The question addressed here is at which biaxial strain in the (001) plane the volume per atom of TiO2 (P4_2/mnm) comes to 10.29 Å³ within 0.02 Å³. Calculations with PET-OMat-S in UPET 0.3.1 provide the answer. Calculations are available only at the settings -3, -2, -1 and 0 %.

Starting at 0 %, the calculation returns 10.70 Å³. The value obtained so far is too high. Since stretching a crystal usually gives it more volume, the next run uses -1 %, which gives 10.56 Å³.

The last two runs, joined by a straight line, point to roughly -2.9 %. At -3 %, the closest setting that can be used, the result is 10.29 Å³. The result therefore matches the target of 10.29 Å³ within the tolerance, and no further runs are needed.